We determine the pressure at which the effective hole mass of TiTaGaO6 (P4_2nm) reaches 1.87 mₑ to within 0.01 mₑ, using PBE calculations performed with VASP 6.6.1. Calculations could be carried out only at 0, 2.5, 5 and 7.5 GPa.

The search starts at 0 GPa and returns 1.90 mₑ. A result that is too high at the outermost setting leaves only one direction open. The subsequent run therefore used 5 GPa, for which the value was 1.83 mₑ. A linear estimate from the last two runs gives about 2.1 GPa. The nearest setting that can be used is 2.5 GPa, yielding 1.87 mₑ. This falls within the tolerance, and the search is accordingly concluded.